## Selection of a crystal by formation energy from crystals of space group Imma

This search runs through 13 crystals of space group Imma one at a time, calculating the formation energy with PBE+U in VASP 6.6.1, until one gives −2.425 eV/atom within 0.030 eV/atom. From earlier calculations, the volume per atom is known for each candidate. The values are:

```
candidate,volume per atom (Å³)
CrAlFeO4,10.6
MnNiGeO4,11.2
RbFeCuF5,15.9
CsCoNiF6,15.7
RbCoNiF6,15.2
K2FeNiF7,14.9
KNi2F5,14.7
Mn3AgF7,14.3
CsMn2F5,18.6
KCoNiF6,15.0
MnZnAg2F7,14.2
Li2CrCoO4,8.6
CrCoAg2F7,14.0
```

The choice of the next candidate follows a trend from earlier results for crystals of space group Imma: where the volume per atom is larger, the formation energy is mostly lower.

The first candidate is RbFeCuF5. Its formation energy comes out as −2.456 eV/atom.

Since the value is below the target, the search moves to a smaller volume per atom. CsCoNiF6, at 15.7 Å³, yields −2.513 eV/atom.

The result for CsCoNiF6 moved away from the target, against the rule of thumb. The volume per atom alone does not decide the outcome. The search continues. Since the value is below the target, the search moves to a smaller volume per atom. K2FeNiF7, at 14.9 Å³, yields −2.782 eV/atom.

Contrary to the rule of thumb, K2FeNiF7 lies further from the target. Factors other than the volume per atom play a part. The search goes on. Since the value is below the target, the search moves to a smaller volume per atom. MnNiGeO4, at 11.2 Å³, yields −1.858 eV/atom.

A straight line through the two latest results gives a volume per atom of about 13.5 Å³. CrCoAg2F7 comes nearest with 14.0 Å³, and its result is −2.209 eV/atom.

Too high. A crystal with a larger volume per atom is chosen, KNi2F5 (14.7 Å³), and gives −2.409 eV/atom.

The crystal meets the criterion, so no further candidate is needed. Total: six runs.